Which share of O replaced by N gives LaScSi2O7 (C2) a maximum gap near the Fermi level of 2.57 eV, to a tolerance of 0.02 eV? Runs with r2SCAN in VASP settle the question. Only the settings 0, 4.76, 7.14 and 14.29 % may be used for the runs.

The first calculation, at 0 %, yields 5.22 eV. At the extreme setting used first, the value was too high. This leaves only the settings on one side to be tried. The run at 4.76 % gives 2.58 eV. This falls within the tolerance of the target, so the search ends.